Problem: at which biaxial strain in the (001) plane does the strain normal to the plane of Au2Pb (cubic Laves) reach 3.2 %, within 0.3 %? Calculations with EAM in LAMMPS answer this. Only the following settings are available for calculation: -2, -1, +1 and +2 %.

The first run, at -1 %, gives 1.5 %. The current result is too low. It is known that a crystal that is stretched in a plane usually gets thinner across it. The search therefore moves to -2 %, which yields 3.0 %. The tolerance is met, so no further run is needed.